We search 11 crystals of space group P2/m that contain nitrogen for a band gap of 1.442 eV, within 0.050 eV, with one PBE calculation in FLEUR MaX-R8.1 per candidate. Before the calculations, each structure was relaxed with PBEsol.

Each candidate's mean atomic mass, already known, is listed in the table.

```
candidate   mean atomic mass (u)
Hf4BNO2                    96.35
Y6ScGaN8                   47.51
TaNb7N8                    58.96
Y2ScGaN4                   43.56
Y6ScInN8                   50.33
Y6ScAlN8                   44.84
HfTi2N3                    52.71
HfNb2MoN4                  64.53
ZrHfCN                     73.93
Sc3GaIn2N6                 43.19
YAl2InN4                   39.21
```

Since earlier results for crystals of space group P2/m that contain nitrogen show that a higher mean atomic mass mostly goes with a smaller band gap, the choice follows this trend.

The first candidate, Y6ScInN8, gives 0.479 eV. The value falls short of the target, so YAl2InN4, with a lower mean atomic mass of 39.21 u, comes next and gives 1.468 eV. It is thus the crystal sought, identified after two runs.